At which strain along [001] under uniaxial stress does the maximum zone-centre phonon frequency without LO shift of C (diamond) reach 1266.26 cm⁻¹, within 1.00 cm⁻¹? RPBE calculations in VASP answer this. Only the settings -0.8, 0, +0.8 and +1.6 % can be computed.

The search starts at +0.8 %, which gives 1273.22 cm⁻¹. One run cannot show the direction for a value above the target. A run at 0 % is added and gives 1279.19 cm⁻¹. A straight line through the two latest results meets the target near +1.73 %, so the next run uses +1.6 % and gives 1266.83 cm⁻¹. That result meets the target of 1266.26 cm⁻¹ within the tolerance. The search stops after three runs.